# Finding the biaxial strain in the (0001) plane that gives GaCuO2 (P6_3/mmc) a chosen minimum direct gap

Let me now determine at which biaxial strain in the (0001) plane the minimum direct gap of GaCuO2 (P6_3/mmc) equals 1.29 eV to within 0.01 eV. I calculate it with PBE, running Quantum ESPRESSO. I can only run the calculation at -1.5, 0, +1.5 and +3 %, so I will restrict the search to these settings.

I begin at 0 %, which gives 1.48 eV. So far the result is too high, but one point alone does not show the direction. At +3 % I obtain 1.29 eV. The result lies within the tolerance of the target, so I am done after two runs.